### Effect of biaxial strain in the (0001) plane on the effective hole mass of LiYPCl (R3m)

The aim is the biaxial strain in the (0001) plane giving LiYPCl (R3m) an effective hole mass of 2.32 mₑ, within 0.04 mₑ, found by AM05 calculations in VASP 6.6.1. The calculations use structures relaxed earlier with PBE+D3(BJ). The runs are restricted to 0, +0.75, +1.5 and +2.25 %.

Initially, at 0 %, the value is 1.54 mₑ. A value below the target at the outermost setting leaves settings on one side only. The next, +1.5 %, yields 1.91 mₑ. A further step, to +2.25 %, yields 2.33 mₑ. As this lies within the tolerance, no further runs are needed. The search took three runs. Interpolation between the runs places the exact value of 2.32 mₑ at about +2.232 %.

The runs are tabulated below in order of execution.

\begin{tabular}{lr}
\hline
strain (\%) & hole mass (mₑ) \\
\hline
0 & 1.54 \\
1.5 & 1.91 \\
2.25 & 2.33 \\
\hline
\end{tabular}